### Setting the density of LiSbSe2 (I4_1/amd): a search over biaxial strain in the (100) plane

LiSbSe2 (I4_1/amd): the biaxial strain in the (100) plane is sought at which the density equals 5.46 g/cm³ within 0.01 g/cm³. Runs use PBEsol in VASP. The available settings are limited to -1.5, -0.75, 0, +0.75 and +1.5 %.

Run 1 at 0 % yields 5.31 g/cm³.

The value is too low. Since stretching a crystal usually lowers its density, the next setting is -1.5 %, which gives 5.46 g/cm³. This meets the target of 5.46 g/cm³ within tolerance, so no further runs are needed.